**Control of formation energy in MgSiN2 (Pna2_1) by share of Mg replaced by Zn**

The objective is a formation energy of −1.02 eV/atom for MgSiN2 (Pna2_1), to within 0.02 eV/atom, by adjusting the share of Mg replaced by Zn. Each run is a PBEsol calculation in VASP. Only the following settings can be evaluated: 0, 25, 50, 75 and 100 %.

At 50 %, the initial run gives −1.13 eV/atom. The result lies below the target. To establish the direction, a second run is carried out at 25 %, which yields −1.22 eV/atom. Drawing a straight line through the two most recent results gives an estimate of about 81 %. At 75 %, the nearest setting available, the value is −1.03 eV/atom. This is within the tolerance of the target, and the search ends.